Selecting from crystals of space group Ibam by their band gaps

Which of 9 crystals of space group Ibam has a band gap of 6.6 eV, within 0.2 eV? To answer this, PBE+D3(BJ) calculations are run in VASP on one candidate after another.

Earlier calculations give the volume per atom for each candidate, as shown in the following table.

| candidate | volume per atom (Å³) |
|---|---|
| SiS2 | 23.71 |
| CdCl2 | 27.69 |
| BeI2 | 33.19 |
| BeCl2 | 22.10 |
| BeBr2 | 26.29 |
| MgCl2 | 25.77 |
| MgSiO3 | 14.11 |
| GeSe2 | 28.10 |
| SiTe2 | 31.92 |

For crystals of space group Ibam, it is known from earlier results that the volume per atom and the band gap mostly move in opposite directions: those with a larger volume per atom tend to have a smaller band gap. This served as a guide in choosing.

The first candidate is BeBr2, and its band gap comes out as 5.3 eV. This is too low, so a crystal with a smaller volume per atom is tried next: BeCl2, whose volume per atom is 22.10 Å³. It gives 6.5 eV. Since this lies within the tolerance, the crystal in question is the one sought, and the search stops after two runs.